Screening crystals that contain hafnium by density

This search goes through 9 crystals that contain hafnium to find one whose density is 7.25 g/cm³, within 0.20 g/cm³. Candidates are run one at a time with vdW-DF-C09 in SIESTA.

The following table gives the known mean atomic mass of each candidate.

\begin{tabular}{lr}
\hline
candidate & mean atomic mass (u) \\
\hline
Hf2Al2O7 (C2/m) & 47.54 \\
Hf5AlSiC3 (R3m) & 98.36 \\
Sr2HfTiO6 (C2/m) & 49.76 \\
HfTi2WO8 (Pm) & 48.84 \\
ZrHfN2 (Pmmn) & 74.43 \\
HfSeS (P-3m1) & 96.51 \\
Sr2HfRuO6 (C2/m) & 55.08 \\
Hf2WSiO8 (Pm) & 58.07 \\
ZrHfPb2O6 (P4mm) & 78.01 \\
\hline
\end{tabular}

To choose the next candidate, the workflow relies on earlier results for crystals that contain hafnium: in these, a higher mean atomic mass mostly comes with a higher density. First up is Sr2HfTiO6, with a result of 6.51 g/cm³. The target lies above this result, so the search continues with Hf2WSiO8, which has a higher mean atomic mass of 58.07 u. It yields 8.73 g/cm³. A straight line through the last two results puts the target at a mean atomic mass of about 52.53 u. Of the candidates left, Sr2HfRuO6 comes nearest (55.08 u), and it gives 7.15 g/cm³. That settles it after three runs: this crystal is the one we were looking for.